**Finding a crystal with a target mean nearest-neighbour distance among crystals that contain indium**

I looked for a crystal among 10 crystals that contain indium whose mean nearest-neighbour distance is 2.8314 Å to within 0.0300 Å, computing one at a time with r2SCAN in GPAW 26.7.0.

Candidates and their known mean atomic mass:

```
candidate	structure	mean atomic mass (u)
MnInCo2	Heusler	72
Cs3InBr6	Fm-3m	99
InAlN2	P-4m2	42
InNi2	P6_3/mmc	77
In2B3As5	Imm2	64
In2Au	antifluorite	142
Y3InC	Pm-3m	79
In2CdSnP4	I-42m	73
InAuBi	half-Heusler	174
ScInN2	P3m1	47
```

For crystals that contain indium, previous calculations show mean atomic mass and mean nearest-neighbour distance mostly rising together: a higher mean atomic mass, a larger mean nearest-neighbour distance. The choice follows from that.

First up: InAlN2, giving 1.9771 Å.

Too low. A higher mean atomic mass should help, so the next candidate is In2Au, with a mean atomic mass of 142 u. It gives 2.8460 Å.

This crystal fits, so the search stops.